My aim in this section is to find the pressure at which GaP (zinc blende) attains a mean nearest-neighbour distance of 2.2917 Å, to within 0.0030 Å. The calculations were done with PBEsol, using VASP. Calculations are available only at the following settings: 0, 2, 4 and 8 GPa.

I started the search at 0 GPa, where the value comes out as 2.3535 Å.
It is known that pressure usually brings the atoms closer together. With the current value too high, this points me towards 4 GPa, where the result is 2.3204 Å.
From the last two runs, a linear estimate puts the target at roughly 7.5 GPa. At 8 GPa, the nearest available setting, the result is 2.2925 Å.
That is close enough to 2.2917 Å, and the search is complete.

Every run mentioned above is listed in the next table, in the sequence in which I carried them out.

| pressure (GPa) | mean nearest-neighbour distance (Å) |
|---|---|
| 0 | 2.3535 |
| 4 | 2.3204 |
| 8 | 2.2925 |